**Pt (fcc): share of Pt replaced by Ag needed for a given density of states near the Fermi level**

For Pt (fcc), the question is which share of Pt replaced by Ag gives a density of states near the Fermi level of 0.29 states/eV per atom within 0.02 states/eV per atom. Each run is a WC+SOC calculation in FLEUR MaX-R8.1. The crystal structures were relaxed beforehand with PBEsol. The entries for this crystal cover 0, 25, 50, 75 and 100 % and no other settings.

The search begins at 25 % with a result of 0.91 states/eV per atom. This is too high, and one run does not show which way to go, so a second run is made at 50 %. It gives 0.70 states/eV per atom.

By linear estimate from the last two runs, the target lies near 99 %. The run at 100 %, the closest setting available, gives 0.29 states/eV per atom. The result meets the target of 0.29 states/eV per atom within the tolerance. The search is complete.

The runs described above appear in the following table in order of execution.

| share replaced (%) | DOS within 0.4 eV of the Fermi level (states/eV per atom) |
|---|---|
| 25 | 0.91 |
| 50 | 0.70 |
| 100 | 0.29 |